## Picking a crystal by formation energy from crystals of four elements

Aim: find which of 11 crystals of four elements reaches a formation energy of 0.2625 eV/atom, give or take 0.0300 eV/atom. Method LDA, program CP2K, one crystal at a time. The mean atomic mass of each candidate, known before the search:

| candidate | mean atomic mass (u) |
|---|---|
| CaMgSn2O6 (R3) | 40 |
| Zn5TeSeS3 (Imm2) | 63 |
| Mg3SiGe2N6 (C2/m) | 28 |
| ZnHgSeS (P3m1) | 94 |
| GaInSbN (R3m) | 80 |
| Al3Ga2Sb3As2 (R3m) | 74 |
| Ga3In3SbAs5 (Cm) | 87 |
| AlGaB2P4 (P-42m) | 30 |
| Ga4SbAsN2 (P3m1) | 63 |
| MgCd3HgS5 (R3m) | 72 |
| Ga3InBBi5 (R3m) | 138 |

Among crystals of four elements, a higher mean atomic mass has mostly gone with a higher formation energy in earlier results, so I let the mean atomic mass guide my choice.

1. I start with Ga3In3SbAs5: -0.2232 eV/atom.
2. Below target, so I go to ZnHgSeS, with a higher mean atomic mass of 94 u, and get -0.4909 eV/atom.
3. ZnHgSeS does not follow the guide: its result is further off. So mean atomic mass is not the only thing that matters, and I continue. Since the value is too low, I pick Ga3InBBi5, whose mean atomic mass is higher at 138 u. Result: 0.2658 eV/atom.

This is the crystal sought. Search finished after three runs.